Goal: a band gap of 3.25 eV for CsAlO2 (Fd-3m), within 0.10 eV, set by share of O replaced by S. All runs are PBE calculations in VASP 6.6.1. The answer must come from runs at 0, 25, 50, 75 and 100 %, since these are the only settings that can be computed.

Run 1 is at 50 %: 3.00 eV.

The result falls short of the target. A second run at 75 %, to find the direction, gives 2.32 eV.

Moving to the other side, a run at 25 % yields 3.48 eV.

Look at 25 % and 50 %. No other setting lies between them. The target of 3.25 eV falls between their results. But both results miss the tolerance. So the search ends with 25 % as the closest, at 3.48 eV. Drawing a straight line between the two results gives about 37 %.